We search for the biaxial strain in the (001) plane that gives HfO2 (P4_2/nmc) a density of 10.875 g/cm³ within 0.010 g/cm³. The density is calculated with PBEsol in VASP 6.6.1. Only the settings -1.5, -1, -0.5 and 0 % are available for calculation.

A first calculation at 0 % gives 10.797 g/cm³. The search has so far given a value that is too low. We used the fact that stretching a crystal usually lowers its density to choose the next setting. That setting is -0.5 %. The result is 10.881 g/cm³. The deviation from 10.875 g/cm³ is within the tolerance. In total, the search took two runs. Exactly 10.875 g/cm³ corresponds to about -0.464 % when interpolated between the runs.